MoTeSe (single layer): finding the right share of Se replaced by S for a target lattice parameter a

This search looks for the share of Se replaced by S that brings the lattice parameter a of MoTeSe (single layer) to 3.3855 Å (tolerance 0.0030 Å). Calculations use LDA in CP2K 2026.2. The available settings are limited to 0, 33.3, 66.7 and 100 %, and the answer must be sought among these.

At 33.3 % the first run comes out at 3.3604 Å.

Below target. A second run at 100 % should show the direction. It gives 3.3157 Å.

Wrong direction. We switched to 0 % on the other side and got 3.3842 Å.

Close enough to 3.3855 Å, so we're done.

For the record, every run described so far is listed below in the order it was done.

```
share replaced (%)   a (Å)
33.3                3.3604
100                 3.3157
0                   3.3842
```